Candidates are taken from 10 crystals that contain bromine and calculated one by one with GPAW at the PBE0@PBE level, until one has a minimum direct gap within 0.20 eV of 3.97 eV. Structure relaxation was carried out with r2SCAN+D3(BJ) prior to the calculations reported here.

Mean atomic mass is already known for each candidate:

```
candidate   structure  mean atomic mass (u)
BiSBr            Pnma                106.98
WAsBr          P6_3mc                112.89
La2GeBr2         R-3m                102.05
MoTe4Br           P-1                114.38
BeBr2            Ibam                 56.27
ZnCdBr2Cl2         Cm                 68.08
Ag2IBr         P6_3mc                105.64
SiBr4          P2_1/c                 69.54
AuBr         P4_2/ncm                138.44
Cd3Br4Cl2         P-1                 80.86
```

In earlier results for crystals that contain bromine, mean atomic mass and minimum direct gap mostly move in opposite directions: a higher mean atomic mass means a smaller minimum direct gap. This informs which candidate is tried.

Candidate 1: BeBr2, result 7.40 eV. Above target. A candidate with a higher mean atomic mass is taken: La2GeBr2, mean atomic mass = 102.05 u, giving 1.50 eV. Linear estimate from the last two results: mean atomic mass ≈ 82.88 u. Nearest remaining candidate: Cd3Br4Cl2 (80.86 u), result 5.00 eV. No untried candidate has a mean atomic mass in the interval from 80.86 u to 102.05 u, which is where the results so far and the search rule place the wanted crystal. The search therefore ended without finding it. The closest result was 5.00 eV, obtained for Cd3Br4Cl2.